**Mean nearest-neighbour distance among crystals of space group I4/mmm that contain tellurium**

This section looks for a mean nearest-neighbour distance of 2.8268 Å, to within 0.0200 Å, among 12 crystals of space group I4/mmm that contain tellurium. The mean nearest-neighbour distance of each candidate is computed separately with PBE in GPAW. Each candidate's mean atomic mass is known beforehand and is given here.

| candidate | mean atomic mass (u) |
|---|---|
| Y2TeO2 | 67 |
| Sn3Te2S | 107 |
| In2TeO2 | 78 |
| Ce2TeO2 | 88 |
| Sn3TeSe2 | 107 |
| TlCu2Te2 | 117 |
| Pb3Te2S | 151 |
| SnPb3Te2Se2 | 144 |
| AgTeSe2 | 98 |
| In2TeS2 | 84 |
| Cd2SnTe3 | 121 |
| Ta2Te5 | 143 |

Earlier results for crystals of space group I4/mmm that contain tellurium show that those with a higher mean atomic mass mostly have a larger mean nearest-neighbour distance. This trend guides the choice of candidates.

A first calculation for Cd2SnTe3 gives 3.0628 Å. This is too high, so a crystal with a lower mean atomic mass is next: AgTeSe2, with a mean atomic mass of 98 u. It gives 2.8277 Å. The crystal matches the target value 2.8268 Å within the tolerance, which ends the search.